Which of the crystals that contain potassium has the wanted bulk modulus

Which of 10 crystals that contain potassium has a bulk modulus of 33 GPa, within 6 GPa? The bulk modulus is calculated for one candidate at a time. The calculations use PBE in the unnamed plane-wave code. Earlier calculations give the formation energy of each candidate. The table lists them.

```json
[
  {"candidate": "CsKPtBr3Cl3", "structure": "R3m", "formation energy (eV/atom)": -1.20},
  {"candidate": "KTa2AgO6", "structure": "P4/mmm", "formation energy (eV/atom)": -2.31},
  {"candidate": "KScNb2O6", "structure": "P4/mmm", "formation energy (eV/atom)": -2.45},
  {"candidate": "KBa4P3O", "structure": "I4/mcm", "formation energy (eV/atom)": -1.31},
  {"candidate": "KSbS2", "structure": "R-3m", "formation energy (eV/atom)": -0.70},
  {"candidate": "KHf2BiO6", "structure": "C2/m", "formation energy (eV/atom)": -2.52},
  {"candidate": "RbKCu2O3", "structure": "R-3m", "formation energy (eV/atom)": -0.76},
  {"candidate": "K2MgSnF6", "structure": "C2/m", "formation energy (eV/atom)": -2.78},
  {"candidate": "KYHf2O6", "structure": "Fm-3m", "formation energy (eV/atom)": -2.98},
  {"candidate": "Rb3KNiHgO4", "structure": "Amm2", "formation energy (eV/atom)": -1.10}
]
```

Earlier results for crystals that contain potassium show a trend. Those with a higher formation energy mostly have a lower bulk modulus. This guides the choice. The search begins with RbKCu2O3. The bulk modulus is 21 GPa. Too low. The next candidate needs a lower formation energy. That is Rb3KNiHgO4, at -1.10 eV/atom. Its result is 24 GPa. A straight line through the last two results puts the target at a formation energy of about -2.12 eV/atom. Among the crystals left, KTa2AgO6 comes nearest, at -2.31 eV/atom. It gives 196 GPa. A linear estimate from the last two results gives a formation energy of about -1.16 eV/atom. CsKPtBr3Cl3 is nearest among those left. Its formation energy is -1.20 eV/atom, and it gives 8 GPa. Draw a straight line through the last two results. It reaches the target near a formation energy of -1.35 eV/atom. The closest remaining candidate is KBa4P3O, with -1.31 eV/atom. Its result is 30 GPa. The result for KBa4P3O is 30 GPa. That is within the tolerance. The search ends after five runs.